Among 9 crystals of four elements, we want one whose effective electron mass is 0.222 mₑ, within 0.040 mₑ. The effective electron mass comes from mBJ calculations in VASP 6.6.1, one crystal at a time. Structure relaxation was a separate step. It used another method, PBE. The table below shows the minimum direct gap for each candidate. These values come from earlier calculations.

```
candidate	structure	minimum direct gap (eV)
MgTa2SnO8	Amm2	3.6
Al6SbAs4P	R3	2.2
Sc2AlGaN4	Pmm2	2.8
Y2ScInN4	I4/mmm	1.4
Ba3Ti2PbO9	Amm2	2.3
Zn2Al3GaO8	Cm	3.8
TaPb2BiO6	Fm-3m	2.0
KLaTi2O6	Amm2	3.4
Ba2HgB2O6	R-3m	3.2
```

We use a trend from earlier results. In crystals of four elements, a larger minimum direct gap usually comes with a larger effective electron mass. For Ba3Ti2PbO9, the first candidate, the effective electron mass is 0.527 mₑ. The result is too high, so we go to a smaller minimum direct gap. The next candidate is TaPb2BiO6 (minimum direct gap 2.0 eV). We get 0.432 mₑ. The result is too high. Next comes a crystal with a smaller minimum direct gap. We take Y2ScInN4 (1.4 eV) and get 0.227 mₑ. This is the crystal we were looking for.